This search varies the biaxial strain in the (001) plane for La3AlC (Pm-3m). The target in-plane stress is −4.108 GPa, within 0.400 GPa. Each run is a calculation with PBE in VASP. The available settings are -3, -1.5, +1.5 and +3 %. No other setting can be run.

The first run, at +1.5 %, gives 1.703 GPa. Result so far: too high. From physics, more stretching needs more tensile stress. The search therefore continues with −1.5 %, which gives −1.913 GPa. Drawing a straight line through the last two results points to about −3.3 %. The next run is at −3 %, the nearest possible. It gives −4.092 GPa. The target −4.108 GPa is met within the tolerance. The search ends here.